Which of the crystals of four elements has the required effective hole mass

Our task is to find, among 12 crystals of four elements, a crystal whose effective hole mass equals 1.60 mₑ within 0.06 mₑ. Calculations with PBEsol in SIESTA 5.4.2 are carried out for one candidate at a time.

Earlier work has established the band gap of all candidates. The values are as follows.

| candidate | band gap (eV) |
|---|---|
| Ba2Hf2S3O3 (Fmmm) | 0.62 |
| SrZr2PbO6 (I-42m) | 3.32 |
| Mg2Zn3Te3Se2 (R3m) | 0.77 |
| NaCNO (R3m) | 4.42 |
| Mg2Cd3SeS4 (R3m) | 1.68 |
| Sr2SiCN4 (C2/m) | 1.43 |
| NaLi4Ag3S4 (P-43m) | 1.10 |
| Mg2ZnCdTe4 (Cm) | 1.61 |
| Li2Zn2SbP (P-4m2) | 0.36 |
| BaZrAl2O6 (P4/mmm) | 1.65 |
| In4SeC2S (I-4) | 0.53 |
| Mg2HgTe2Se (Imm2) | 1.16 |

For crystals of four elements, earlier results indicate that the effective hole mass is mostly larger where the band gap is larger. The choice of candidate is guided accordingly.

Starting with Mg2ZnCdTe4, we obtain 0.40 mₑ. As the result is too low, we proceed to SrZr2PbO6, whose band gap of 3.32 eV is larger. The calculation gives 1.67 mₑ. Too high a value calls for a smaller band gap. The next candidate is Mg2Cd3SeS4, at 1.68 eV, and it yields 0.45 mₑ. With these results in hand, the search ends without a match. Taken together with the rule that guided the search, the evidence places the wanted crystal's band gap between 1.68 eV and 3.32 eV, yet none of the untried candidates falls in that interval. The closest value found was that of SrZr2PbO6, at 1.67 mₑ.